Target: a density of states near the Fermi level of 0.243 states/eV per atom, within 0.020 states/eV per atom, among 11 crystals that contain tungsten. Candidates are calculated sequentially with PBEsol in CP2K. Structural relaxation was carried out separately, using r2SCAN, before the properties were calculated. The candidates, with their known values of mean atomic mass, are as follows.

```
candidate           mean atomic mass (u)
Re7W3 (P3m1)                         185
TiAl6W (C2/m)                         49
TaNb2AlW4 (P4/mmm)                   141
NbW4Mo (C2/m)                        154
Ti2WMoC4 (C2/m)                       53
TaW (Cmme)                           182
TaRuW (Amm2)                         155
V3Al2WC2 (P3m1)                       52
K2TiWO6 (P4/mmm)                      41
AlCuRuW (Pmmm)                        94
NbW4 (I4/mmm)                        166
```

Earlier results for crystals that contain tungsten show that those with a higher mean atomic mass mostly have a higher density of states near the Fermi level, and this guides the choice of the next candidate. The first candidate is Re7W3, with a calculated density of states near the Fermi level of 0.922 states/eV per atom. As the value exceeds the target, a crystal with a lower mean atomic mass is chosen next. This is K2TiWO6, at 41 u, and the result is 0.081 states/eV per atom. From the last two results, a linear estimate places the target at about 69 u in mean atomic mass. Among those left, Ti2WMoC4 is nearest, with 53 u, and returns 0.332 states/eV per atom. Linear estimate for the mean atomic mass at the target: about 49 u. Nearest remaining candidate: TiAl6W, at 49 u, giving 0.234 states/eV per atom. The result for TiAl6W, 0.234 states/eV per atom, lies close enough to 0.243 states/eV per atom, and the search ends after four runs.